Search over strain along [111] under uniaxial stress for the transverse strain of C (diamond)

Which strain along [111] under uniaxial stress brings the transverse strain of C (diamond) to -0.10 %, within 0.01 %? PBEsol calculations in the unnamed plane-wave code are made at several settings to find out. The available settings are limited to -2.4, -1.2, +1.2 and +2.4 %.

The first run, at +1.2 %, gives -0.06 %. It is known that a crystal that is stretched in one direction usually shrinks across it. The value so far being too high, +2.4 % was chosen next and gave -0.12 %. Settings +1.2 % and +2.4 % are neighbours, and the target of -0.10 % lies between their results. Neither result falls within the tolerance. The closest is +2.4 %, with -0.12 %. A linear interpolation between the two reaches the target at about +2.0 %.